For ZrHf2Si4SnO16 (Immm), the biaxial strain in the (001) plane was sought at which the mean nearest-neighbour distance equalled 1.8189 Å to within 0.0010 Å. The mean nearest-neighbour distance was calculated with r2SCAN+D3(BJ)-ATM using the unnamed plane-wave code. Runs were possible only at the following settings: -3.6, -2.4, -1.2 and 0 %.

A first calculation was carried out at −1.2 % and gave 1.8276 Å. The current value was too high, and because stretching a crystal usually moves its atoms apart, the search turned to the side this implied. At −3.6 % the result was 1.8077 Å. From a linear estimate based on the last two runs, the target was expected at about −2.2 %. The next run, at −2.4 %, gave 1.8185 Å. This met the target of 1.8189 Å within the tolerance, and no further runs were made.

The runs were made in the order shown in the table below.

```
strain (%)  mean nearest-neighbour distance (Å)
−1.2                                     1.8276
−3.6                                     1.8077
−2.4                                     1.8185
```